This search determined the biaxial strain in the (11-20) plane at which the volume per atom of TiCo6Ge6 (P6/mmm) equalled 12.730 Å³ within 0.010 Å³, using CHGNet 0.3.0 in the chgnet package. At no setting other than -3.6, -2.4, -1.2 and 0 % was a run possible.

A first calculation at 0 % yielded 12.985 Å³.

It was known that stretching a crystal usually gives it more volume. As the value was too high, −1.2 % was chosen next, and it gave 12.918 Å³.

From the last two runs, a linear estimate placed the target at roughly −4.6 %. The nearest setting available was −3.6 %, which gave 12.736 Å³.

With this value inside the tolerance, the search was complete after three runs.